Among 14 crystals that contain magnesium, the aim is one with a band gap of 4.0 eV, give or take 0.1 eV. The band gap is calculated with LAK in VASP 6.6.1 for one candidate after another. The atoms sit where a prior relaxation with PBE placed them.

For every candidate, the mean atomic mass is known in advance, as follows.

```
candidate            mean atomic mass (u)
MgMn6Al3As3 (P-6m2)                    51
MgMoPb2O6 (Fm-3m)                      63
MgAg2 (C2/c)                           80
Mg2Zn3Cd2Te7 (R3m)                     97
Mg9Zn2CdO12 (C2/m)                     27
Mg9ZnCd2O12 (C2/m)                     29
Mg3ZnO4 (R-3m)                         25
MgTe (P6_3mc)                          76
Mg2ZnGeO4 (R3m)                        31
MgPd3 (Cmmm)                           86
Mg2Zn3Te5 (R3m)                        88
MgAg2 (P6_3/mmc)                       80
Mg3PbS4 (Pm-3m)                        51
MgSe (rock salt)                       52
```

Among crystals that contain magnesium, a higher mean atomic mass has mostly gone together with a smaller band gap in earlier results, and that pattern guides the search. To begin, MgPd3 is calculated. Its band gap is 0.0 eV. Below the target, then. Next in line is Mg9Zn2CdO12, chosen for its lower mean atomic mass of 27 u, and it gives 3.7 eV. Since the value is below the target, Mg3ZnO4 follows, its mean atomic mass of 25 u being lower. It returns 4.1 eV. That matches the target of 4.0 eV, so this crystal is the one sought.